**Crystals of space group P4/mmm with a given maximum zone-centre phonon frequency without LO shift**

The search seeks, among 11 crystals of space group P4/mmm, one with a maximum zone-centre phonon frequency without LO shift of 546.1 cm⁻¹ to within 20.0 cm⁻¹, calculating each candidate in turn with PET-OMAD-S in UPET.

Earlier calculations provide the mean nearest-neighbour distance for every candidate, as shown below.

```
candidate  mean nearest-neighbour distance (Å)
TaPtSi2                                 2.6613
AuPt                                    2.8087
ZrTaC2                                  2.2644
W2SiC                                   2.3385
Ta3Nb                                   2.8405
MgZnO2                                  2.1156
Ti2NbRu3                                2.6512
Al5GaN6                                 2.0192
KN3                                     1.6196
Ta2Al5Ag                                2.7446
SrAuO2                                  2.2451
```

Candidates are selected according to a trend among crystals of space group P4/mmm: earlier results show that a larger mean nearest-neighbour distance mostly goes with a lower maximum zone-centre phonon frequency without LO shift.

For Ta3Nb, the first candidate, the maximum zone-centre phonon frequency without LO shift comes out as 191.7 cm⁻¹. To raise the result, Ti2NbRu3, with a smaller mean nearest-neighbour distance of 2.6512 Å, is calculated next: 338.0 cm⁻¹. A straight line through the last two results puts the target at a mean nearest-neighbour distance of about 2.3819 Å. Of those left, W2SiC comes nearest (2.3385 Å) and gives 494.4 cm⁻¹. From the last two results, a linear estimate gives a mean nearest-neighbour distance of about 2.2351 Å. The closest candidate left is SrAuO2 (2.2451 Å), which gives 535.0 cm⁻¹. This crystal is therefore the one sought, and the search ends.